# Pressure at which Si7Ge (Pmm2) attains the wanted minimum optical phonon frequency

The pressure at which the minimum optical phonon frequency of Si7Ge (Pmm2) reaches 97.77 cm⁻¹ within 0.60 cm⁻¹ is sought. It is determined by PBEsol calculations with VASP 6.6.1. Results can be obtained at 0, 1, 2, 3 and 4 GPa and at no intermediate or additional settings.

A first run is made at 0 GPa, giving 105.48 cm⁻¹.

With the end of the range already tried and found too high, the remaining settings all lay on one side. Of these, 1 GPa was chosen next. It gave 103.29 cm⁻¹.

Since the target has not yet been reached in this direction, 2 GPa is taken next, with the result 100.74 cm⁻¹.

A straight line through the last two runs reaches the target at about 3.2 GPa. The nearest available setting is 3 GPa, which gives 97.78 cm⁻¹.

Since the target is reached within the tolerance, the search is complete.